Finding the pressure that gives Al3Pt2 (P-3m1) a desired density

Calculations with r2SCAN in VASP are used to determine the pressure at which Al3Pt2 (P-3m1) reaches a density of 10.49 g/cm³, allowing a deviation of 0.05 g/cm³. Calculations are available only at 0, 5, 10 and 15 GPa, so the answer can be given only in terms of these settings.

At 0 GPa, the initial run produces 9.83 g/cm³. The value obtained so far is too low, and since pressure raises the density, the next run was placed at 10 GPa, which gave 10.35 g/cm³.

A straight line through the last two runs reaches the target at about 12.7 GPa. The nearest available setting is 15 GPa, which gives 10.59 g/cm³. The search ends without a setting that meets the tolerance. The target of 10.49 g/cm³ lies between the results at the neighbouring settings 10 GPa and 15 GPa, yet neither comes close enough, the nearer being 15 GPa with 10.59 g/cm³. A straight line between the two results would reach the target at about 12.9 GPa.